For 10 crystals that contain calcium, the elastic constant C12 is calculated successively with MACE-MPA-0 in MACE 0.3.16 until one is found with a value of 114.5 GPa, within 3.0 GPa.

For each candidate the mean nearest-neighbour distance is known from prior calculations, as set out below.

<table>
<tr><th>candidate</th><th>mean nearest-neighbour distance (Å)</th></tr>
<tr><td>CaTaFe4 (F-43m)</td><td>2.6248</td></tr>
<tr><td>SrCaZr2O6 (P4/mmm)</td><td>2.2571</td></tr>
<tr><td>CaMg4Sc (F-43m)</td><td>3.1815</td></tr>
<tr><td>Ca2MgZn2O5 (R3m)</td><td>2.0507</td></tr>
<tr><td>BaCaMg2O4 (P4/mmm)</td><td>2.1967</td></tr>
<tr><td>CaLiPb2 (F-43m)</td><td>3.3520</td></tr>
<tr><td>CaZrAl2O6 (P4/mmm)</td><td>1.9821</td></tr>
<tr><td>Ca2SiGeO6 (Fm-3m)</td><td>1.9688</td></tr>
<tr><td>Ca3SbN (Pm-3m)</td><td>2.6357</td></tr>
<tr><td>CaY2CrO6 (R-3)</td><td>2.0449</td></tr>
</table>

Prior results for crystals that contain calcium suggest that the elastic constant C12 is mostly lower where the mean nearest-neighbour distance is larger, and the search makes use of this relation. For CaMg4Sc, the first candidate, the elastic constant C12 is found to be 23.7 GPa. Because this value is below the target, the next calculation concerns Ca2SiGeO6, whose mean nearest-neighbour distance is smaller, at 1.9688 Å. It returns 115.7 GPa. This crystal is therefore the one sought, and the search concludes.